## Solution sheet: longitudinal speed of sound of crystals of space group Pm

Goal: a longitudinal speed of sound of 4.87 km/s, within 0.10 km/s. Candidates: 12 crystals of space group Pm. Method: PET-MAD-S 1.6+D3(BJ) in UPET 0.3.1, one candidate per run. The mean nearest-neighbour distance of every candidate is known from earlier calculations. Here they are.

```
candidate	mean nearest-neighbour distance (Å)
In3SbAsP	2.609
In4AsP3	2.553
In10SbAsP8	2.556
Al2In2SbAs2P	2.491
Al4AsP3	2.371
Y3AlGa3InN8	2.005
Mg2Cd2TeSeS2	2.527
La2BrCl5	2.950
YScAl4N6	2.035
Al10SbAsP8	2.375
Ga2In2SbAsP2	2.451
Ga4AsP3	2.358
```

Earlier results for crystals of space group Pm help here. In these, the longitudinal speed of sound is mostly lower when the mean nearest-neighbour distance is larger. Start with In10SbAsP8. The result is 4.47 km/s. Too low. Next is Ga2In2SbAsP2, whose mean nearest-neighbour distance is smaller (2.451 Å). The result is 4.54 km/s. Below the target. The next candidate, Al10SbAsP8, has a smaller mean nearest-neighbour distance of 2.375 Å. It gives 6.94 km/s. Result: no crystal found. The runs so far and the search rule place the mean nearest-neighbour distance between 2.375 Å and 2.451 Å. No untried candidate lies in that range. The closest value came from Ga2In2SbAsP2, with 4.54 km/s.